**Finding the thickness of a film with (10-10) faces that gives Ti4Al2CN (P-3m1) the wanted mean nearest-neighbour distance**

This entry searches for the thickness of a film with (10-10) faces at which the mean nearest-neighbour distance of Ti4Al2CN (P-3m1) is 2.233 Å, allowing 0.002 Å. PBEsol calculations in Quantum ESPRESSO supply the values. For reference, the settings that can be run are 5.2, 7.8, 10.4 and 13 Å. Values in between cannot be computed directly.

I start at 5.2 Å, which gives 2.198 Å.

Only one direction is open now. The first run used the setting at the edge of the range and fell short, so the next run uses 7.8 Å. Its result is 2.210 Å.

The value changed the right way but not enough, so I go on to 10.4 Å, which gives 2.225 Å.

Still short of the target in the same direction. The run at 13 Å gives 2.232 Å.

This meets the target of 2.233 Å within the tolerance, which ends the search.